## Adjusting the biaxial strain in the (001) plane to reach a wanted mean nearest-neighbour distance in Fe2Co (Fmmm)

We want the biaxial strain in the (001) plane at which Fe2Co (Fmmm) has a mean nearest-neighbour distance of 2.4084 Å. A deviation of up to 0.0040 Å is acceptable. The calculations use MEAM in LAMMPS. Runs are possible only at the settings -3, -2, -1 and 0 %.

A first calculation at -1 % yields 2.4328 Å.
The value so far is too high. We know that stretching a crystal usually moves its atoms apart. This tells us which side to search. The next setting is -3 %, and it gives 2.3837 Å.
From the last two points, a straight line predicts the target at roughly -2.0 %. We choose -2 %, which is closest. The result is 2.4082 Å.
This is within the tolerance. The search ends here.